The target is a mean nearest-neighbour distance of 1.9697 Å for MgZnO2 (P3m1), within 0.0006 Å. To find the strain along [11-20] under uniaxial stress that gives it, runs with PBEsol in VASP were made. For this search, the permitted settings are -3, -1.5, 0, +1.5 and +3 % and no others.

A first run at 0 % results in 1.9732 Å.

Because stretching a crystal usually moves its atoms apart, a value that is too high calls for a move toward -3 %. The run there gives 1.9657 Å.

Drawing a straight line through the last two results puts the target near -1.4 %, so the next run is at -1.5 %. It gives 1.9695 Å.

This lies within the tolerance, and the search ends here.